## Searching among crystals that contain sulfur for a target mean nearest-neighbour distance

The task is to find, among 10 crystals that contain sulfur, a crystal with a mean nearest-neighbour distance of 2.3458 Å, within 0.0200 Å. Candidates are calculated one after another with PBEsol in VASP 6.6.1. Each candidate's mean atomic mass is available beforehand and is shown in the table.

| candidate | mean atomic mass (u) |
|---|---|
| Sn5Se4S (R-3m) | 94.1 |
| Ti2GeSnS6 (P4/mmm) | 47.9 |
| Ba2AuSbS4 (Pmmm) | 90.2 |
| LiGeBS4 (I-4) | 31.2 |
| ZnCdHg2Se2S2 (Pmm2) | 100.1 |
| Cr3Ag2TeSe5S (P31m) | 77.2 |
| KMoSO (R3m) | 45.8 |
| ZnCd2SeS2 (I-4m2) | 72.2 |
| MgCd5SeS5 (Cm) | 68.8 |
| MgZnCd2S4 (P3m1) | 55.3 |

Earlier results for crystals that contain sulfur show that those with a higher mean atomic mass mostly have a larger mean nearest-neighbour distance. This guides the choice of the next candidate. For Sn5Se4S, taken first, the result is 2.9463 Å. The result exceeds the target. The next candidate therefore has a lower mean atomic mass: KMoSO (45.8 u), which gives 2.3355 Å. This agrees with the target of 2.3458 Å within the tolerance, which identifies the crystal sought after two runs.